At which share of As replaced by Sb does the mean nearest-neighbour distance of Ga2In3As2P3 (Cm) come to 2.565 Å, within 0.002 Å? We answer this with PBE calculations in CP2K. Runs are available at 0, 25, 50 and 100 % and at no other setting.

At 25 %, the first calculation yields 2.532 Å. Too low so far. Lacking a direction from a single run, we calculate at 50 % and obtain 2.541 Å. The step helps but not enough. A run further on, at 100 %, returns 2.566 Å. At 100 %, we obtain 2.566 Å, within the tolerance of the target, after three runs. Interpolation between the calculated points gives about 98.0 % for exactly 2.565 Å.